Using r2SCAN+D3(BJ) in GPAW, we calculate the minimum direct gap of SiO2 (P3_121) at several settings of the pressure, looking for the one that gives 7.458 eV within 0.030 eV. The structures used here were relaxed beforehand with LDA, another method. Runs are available at 0, 3, 6, 9 and 12 GPa and at no other settings.

The first run, at 6 GPa, gives 7.354 eV.

We are below the target, so we need a second point to see the trend. At 12 GPa we get 7.589 eV.

Drawing a straight line through the last two results, we expect the target near 8.7 GPa. We run at 9 GPa, the closest setting we can use, and get 7.476 eV.

We are now close enough to the target of 7.458 eV, and the search is complete after three runs.